**Target volume per atom of Sr2Sb2S3O2 (C2/m): scan over biaxial strain in the (001) plane**

We searched for the biaxial strain in the (001) plane that brought the volume per atom of Sr2Sb2S3O2 (C2/m) to 20.5 Å³, within 0.1 Å³, using PBEsol+D3 calculations in SIESTA. Calculations were possible only at -2.4, -1.2, 0, +1.2 and +2.4 %, so the search was restricted to these settings.

The search began with a run at -2.4 % and a result of 20.2 Å³. So far the value had been too low. It is established that stretching a crystal usually gives it more volume, so 0 % was chosen for the next run, and it gave 20.9 Å³. From the last two runs, a linear estimate placed the target near -1.4 %. We used the closest available setting, -1.2 %, and obtained 20.5 Å³. The value fell within the tolerance around the target of 20.5 Å³, which ended the search.